# Finding the strain along [1-100] under uniaxial stress that gives Y2PN (R-3m) the wanted volume per atom

Question: at which strain along [1-100] under uniaxial stress does Y2PN (R-3m) reach a volume per atom of 17.89 Å³, to within 0.01 Å³? The answer comes from PBEsol calculations run in VASP 6.6.1. The available runs cover -1.6, -0.8, 0, +0.8 and +1.6 %, and nothing in between or beyond.

Starting at 0 %, we get 17.82 Å³.

The value so far is too low. Since stretching a crystal usually gives it more volume, the next setting to try is +0.8 %, which gives 17.89 Å³.

This is close enough to the target of 17.89 Å³, and the search ends after two runs.